Using PBE in VASP 6.6.1, we calculate the electron affinity of 16 films with (11-20) faces in sequence until one reaches 3.2 eV within 0.1 eV.

Previous calculations provide the following values of band gap for the candidates:

```
candidate           crystal structure              film  band gap (eV)
ScTlS2(11-20)                P6_3/mmc             3.8 Å          2.599
Al4InAs2P3(11-20)                 R3m             4.0 Å          2.075
BeGeAs2(11-20)                    R3m             7.7 Å          0.300
BaSb2O6(11-20)                  P-31m             5.4 Å          2.429
In2CO(11-20)                      R3m             3.7 Å          0.431
SiGe3(11-20)                     P3m1  12.0 Å, H-capped          0.890
InBBiAs(11-20)                    R3m             8.3 Å          0.400
ZnHgTeSe(11-20)                   R3m             4.4 Å          1.722
Y2SeO2(11-20)                   P-3m1             5.8 Å          1.753
Al5As4P(11-20)                    R3m             4.0 Å          1.995
AlN(11-20)                   P6_3/mmc             5.0 Å          1.959
Al4GaAs5(11-20)                   R3m             6.1 Å          0.335
LiAlO2(11-20)                    R-3m             7.0 Å          3.252
Mg2Cd2TeSe3(11-20)               P3m1             8.8 Å          1.889
Al3B2As3P2(11-20)                 R3m             7.5 Å          0.812
Ga2SbAs(11-20)                   P3m1            10.6 Å          0.705
```

For films with (11-20) faces, a smaller electron affinity has mostly been found together with a larger band gap, and the selection relies on this. For In2CO(11-20), the first candidate, the electron affinity comes out as 4.6 eV. Too high: the next candidate needs a larger band gap. Al4InAs2P3(11-20), at 2.075 eV, yields 3.7 eV. From a straight line through the latest two points, the target corresponds to a band gap of about 2.988 eV. We calculate LiAlO2(11-20) (3.252 eV), the closest match, and obtain 2.4 eV. Drawing a straight line through the last two results suggests a band gap near 2.528 eV. The nearest remaining candidate is ScTlS2(11-20) (2.599 eV), giving 3.2 eV. After four runs, this crystal is identified as the one sought.